## Tuning the density of Ca3PbF8 (Cmmm) through the biaxial strain in the (001) plane

The aim of this part of the work was to locate the biaxial strain in the (001) plane for which the density of Ca3PbF8 (Cmmm) equals 4.571 g/cm³ within a tolerance of 0.010 g/cm³. The calculations were carried out with PBE in GPAW. Since runs are possible only at -3, -1.5, 0, +1.5 and +3 %, the answer is restricted to these values.

The first calculation, at +1.5 %, gives 4.369 g/cm³.

It is known that stretching a crystal usually lowers its density. As the current result was too low, this pointed to −1.5 % as the next setting, and the run there gave 4.501 g/cm³.

A straight line through the last two results reaches the target at about −3.1 %. The nearest available setting is −3 %, which gives 4.569 g/cm³.

This value lies within the tolerance, so the search was complete after three runs.